## Searching among crystals of three elements for a target maximum zone-centre phonon frequency without LO shift

Here the question was which of 12 crystals of three elements reaches a maximum zone-centre phonon frequency without LO shift of 412 cm⁻¹, to within 20 cm⁻¹. The candidates were done one after another with SevenNet-0 in SevenNet 0.13.0. The table below lists the mean nearest-neighbour distance for each candidate, as known from earlier calculations.

| candidate | structure | mean nearest-neighbour distance (Å) |
|---|---|---|
| V4Co3Sn4 | P3m1 | 2.55 |
| W3Mo2C5 | P-6m2 | 2.20 |
| TaInO2 | P-6m2 | 2.25 |
| NaAg4P2 | R-3m | 2.67 |
| Mg6HgO7 | I4/mmm | 2.10 |
| TaNiSi | half-Heusler | 2.44 |
| Co3NiC2 | Pm | 1.89 |
| Nb2Fe3Mo | R-3m | 2.59 |
| Si6GeSn | R3m | 2.41 |
| YNbO4 | Cmmm | 2.05 |
| GaAlSb2 | R3m | 2.69 |
| Fe2CoNi | R-3m | 2.51 |

Among crystals of three elements, a larger mean nearest-neighbour distance has mostly gone with a lower maximum zone-centre phonon frequency without LO shift in earlier results. I used that to guide the choice.

I started with Nb2Fe3Mo, which gives 298 cm⁻¹. Since the value falls short, the next candidate is TaNiSi, whose mean nearest-neighbour distance of 2.44 Å is smaller. The result is 264 cm⁻¹. The result for TaNiSi moved away from the target, against the rule of thumb, so the mean nearest-neighbour distance is not all that counts. The search goes on. Since the value falls short, the next candidate is TaInO2, whose mean nearest-neighbour distance of 2.25 Å is smaller. The result is 608 cm⁻¹. The last two results, joined by a straight line, reach the target at a mean nearest-neighbour distance near 2.36 Å. Si6GeSn is the nearest remaining candidate, at 2.41 Å, and comes out at 405 cm⁻¹. That is close enough to 412 cm⁻¹, so the search stops with this crystal.